The question for TiPt2SnS8 (C2/m) is at which biaxial strain in the (001) plane its effective hole mass reaches 0.783 mₑ, within 0.005 mₑ. We answer it with PBE calculations in GPAW 26.7.0. It is worth keeping in mind that the runs are limited to a fixed set of settings, namely 0, +1.2, +2.4 and +3.6 %.

The first run, at 0 %, gives 0.871 mₑ.
Since the first run, made at the end of the range, gave a value that was too high, every setting that could lower it lies on the same side. We take +1.2 % next and find 0.786 mₑ.
Since this lies within the tolerance, no further runs are needed. In total the search took two runs.